Among 11 crystals that contain zinc, one is sought whose maximum zone-centre phonon frequency without LO shift is 621.05 cm⁻¹, within 10.00 cm⁻¹. Each candidate is calculated in turn, using MACE-MPA-0 in MACE 0.3.16.

The table below lists the volume per atom of each candidate. These values come from earlier calculations.

| candidate | structure | volume per atom (Å³) |
|---|---|---|
| MgZnHg2O4 | Pmmm | 13.0 |
| Zn3FeNi3Ge | P4mm | 12.7 |
| Zn3Ga2O6 | R3m | 11.6 |
| MgZn2CdTe4 | P-4m2 | 32.7 |
| Mg2Zn5O7 | R3m | 12.4 |
| ZnGa2GeO6 | P-6m2 | 11.4 |
| Zn3TeSeS | P3m1 | 24.5 |
| Zn5CdTeS5 | P3m1 | 22.3 |
| Mg2ZnHgO4 | P4mm | 11.8 |
| MgZn2CuO4 | Pm | 12.2 |
| MgZn4O5 | I-4m2 | 12.4 |

For crystals that contain zinc, a larger volume per atom mostly goes with a lower maximum zone-centre phonon frequency without LO shift. The search uses this as a guide.

1. The search starts with MgZn2CdTe4. It gives 257.65 cm⁻¹.
2. This lies below the target. A crystal with a smaller volume per atom is tried next: MgZnHg2O4, at 13.0 Å³. The result is 447.77 cm⁻¹.
3. This falls short of the target. The next crystal, ZnGa2GeO6, has a smaller volume per atom of 11.4 Å³. Its result is 712.75 cm⁻¹.
4. This lies above the target. A crystal with a larger volume per atom is tried next: Mg2Zn5O7, at 12.4 Å³. The result is 551.73 cm⁻¹.
5. This is too low. So the next candidate should have a smaller volume per atom. It is Zn3Ga2O6, with a volume per atom of 11.6 Å³. It gives 614.36 cm⁻¹.

This crystal is the one sought. The search took five runs.